Using VASP 6.6.1 with PBEsol, we calculate the maximum atomic spin moment of 13 crystals of space group P3m1 that contain selenium one at a time until one comes within 0.06 μB of 2.82 μB.

The density of states near the Fermi level of every candidate is already known from earlier calculations. The table below collects these values.

```
candidate,DOS within 0.2 eV of the Fermi level (states/eV per atom)
MnHgTeSe,0.20
Mn2FeSe2S,0.63
CrPb2TeSe2,0.32
MnMoSeS,0.75
MnCrSeS,0.46
Mn2PdSe2S,0.35
FeGe2Te2Se,0.95
MnHgSe2,0.05
ZnCrSe2,0.39
CrFeTeSe,0.52
Cr2SeS,0.59
MnBiSeS,0.73
FePb2TeSe2,0.91
```

The choice is guided by earlier results for crystals of space group P3m1 that contain selenium: those whose density of states near the Fermi level is higher mostly have a maximum atomic spin moment that is smaller.

1. We begin with Mn2PdSe2S, whose maximum atomic spin moment comes out as 3.87 μB.
2. Since the result is above the target, the next candidate should have a higher density of states near the Fermi level. We pick MnMoSeS (0.75 states/eV per atom), which gives 1.98 μB.
3. The last two results, joined by a straight line, suggest a density of states near the Fermi level of about 0.57 states/eV per atom. The closest remaining match is Cr2SeS, with 0.59 states/eV per atom, giving 3.62 μB.
4. A linear estimate through the two most recent results gives a density of states near the Fermi level of about 0.67 states/eV per atom. Of the candidates still available, Mn2FeSe2S lies nearest at 0.63 states/eV per atom, and its result is 3.81 μB.
5. Here the trend fails: Mn2FeSe2S lands further from the target, so factors other than the density of states near the Fermi level must play a part. The search goes on. Since the result is above the target, the next candidate should have a higher density of states near the Fermi level. We pick MnBiSeS (0.73 states/eV per atom), which gives 2.87 μB.

This is the crystal we were looking for, so the search stops here.